The task: among 12 films that contain gallium, find one whose electron affinity is 4.2 eV, within 0.1 eV. We run PBE0@PBE in GPAW for one crystal at a time. The structures used here come from an earlier relaxation with PBE. The table below lists the band gap for every candidate, taken from earlier calculations.

| candidate | crystal structure | film | band gap (eV) |
|---|---|---|---|
| GaInP2(11-20) | R3m | 6.1 Å | 1.9 |
| AgGaS2(110) | I-42d | 4.1 Å | 4.3 |
| Al5GaN6(10-10) | P31m | 4.7 Å | 3.8 |
| Ga3In2P5(100) | Imm2 | 4.0 Å | 3.2 |
| GaAlP2(11-20) | P3m1 | 5.8 Å | 2.5 |
| BaGa2As2(010) | P2_1/c | 5.1 Å | 1.9 |
| AlGa2P2N(100) | Imm2 | 5.5 Å | 1.8 |
| Al3Ga2As5(100) | Imm2 | 6.1 Å | 1.5 |
| AlGaO3(100) | C2/m | 5.9 Å | 5.5 |
| GaN(110) | zinc blende | 8.0 Å | 3.3 |
| AlGa4As5(100) | I-4 | 18.2 Å | 1.9 |
| AlGa2InP4(010) | Cm | 4.0 Å | 3.4 |

Earlier results for films that contain gallium show that those with a larger band gap mostly have a smaller electron affinity. We use this to guide the choice.

Our first calculation is for GaN(110). It gives 3.7 eV. This is too low, so we go to a crystal with a smaller band gap. That is GaAlP2(11-20), with 2.5 eV. Its result is 4.0 eV. The result is too low. We move to a smaller band gap and take GaInP2(11-20) (1.9 eV). It gives 4.2 eV. That is close enough to 4.2 eV. This crystal is the one we wanted.